The question here is at which pressure the mean nearest-neighbour distance of Si3Ge (Pmm2) reaches 2.3344 Å, within 0.0020 Å. We'll answer it with PET-OMAD-S calculations in UPET 0.3.1. We can only run it at 0, 1, 2, 3 and 4 GPa, so those are the settings to pick from.

We start at 0 GPa and get 2.3616 Å. The value so far is too high, and we know that pressure usually brings the atoms closer together. That points us to 2 GPa, which gives 2.3437 Å. From a straight line through the last two runs, the target should be around 3.0 GPa. We run at 3 GPa, the nearest available setting, and get 2.3354 Å. This result meets the target within the tolerance, and with three runs made, we're finished.